We look for the biaxial strain in the (111) plane that brings the minimum direct gap of HfV2O7 (Pa-3) to 2.604 eV, within 0.005 eV, using PBEsol calculations in Quantum ESPRESSO 7.5. Each candidate setting must come from this list: 0, +0.8, +1.6 and +2.4 %.

The search opens at 0 % with a result of 2.670 eV.
The search starts at an extreme setting, and the value there is too high. That leaves only one direction to go. Setting +0.8 % comes next and yields 2.643 eV.
A straight line through the last two runs reaches the target at about +1.96 %. The nearest available setting is +1.6 %, and it gives 2.606 eV.
That meets the target of 2.604 eV within the tolerance, so no further runs are needed.